# Ionisation energy across sheets that contain oxygen: looking for a match to the target

This entry follows a search among 10 sheets that contain oxygen for an ionisation energy of 5.029 eV, to within 0.100 eV. Each candidate was calculated in turn with LDA in Quantum ESPRESSO 7.5. Be aware that the structures were not relaxed with the same method. The relaxation was done earlier with r2SCAN+D3(BJ).

The table lists the band gap of the candidates, as obtained in earlier calculations.

| candidate | form | band gap (eV) |
|---|---|---|
| CdH2O2 | 4 layers | 1.7 |
| LiHO | 5 layers | 3.9 |
| SnO | 3 layers | 0.5 |
| AlHO2 | 2 layers | 4.5 |
| ZnCdH4O4 | single layer | 2.2 |
| Tl2O | 4 layers | 0.7 |
| BiClO | single layer | 2.7 |
| ScHO2 | single layer | 4.1 |
| AsPO4 | 2 layers | 4.2 |
| PtO2 | 4 layers | 1.3 |

For sheets that contain oxygen, previous calculations suggest a simple rule: where the band gap is larger, the ionisation energy is mostly higher. The next candidate is picked accordingly.

A first calculation for PtO2 yields an ionisation energy of 7.190 eV.

Since the value is too high, the next candidate should have a smaller band gap. That is SnO, at 0.5 eV, and it yields 4.556 eV.

A straight-line estimate through the last two results lands at a band gap of about 0.6 eV. Since Tl2O, at 0.7 eV, is closest among the rest, it was run next and gave 5.003 eV.

This crystal meets the target of 5.029 eV and is the one we wanted. The search took three runs.